I looked for the pressure at which the lattice parameter a of BaSrTi2Se6 (P4/mmm) reaches 4.88 Å, within 0.01 Å, by calculating it with PBE in GPAW. Only 0, 2, 4 and 8 GPa can be used as settings.

I started at 4 GPa, which gives 4.96 Å. At this point the result was too high. It is known that pressure usually shortens the lattice parameters, so the next run used 8 GPa and gave 4.88 Å. This falls within the tolerance, which ends the search after two runs.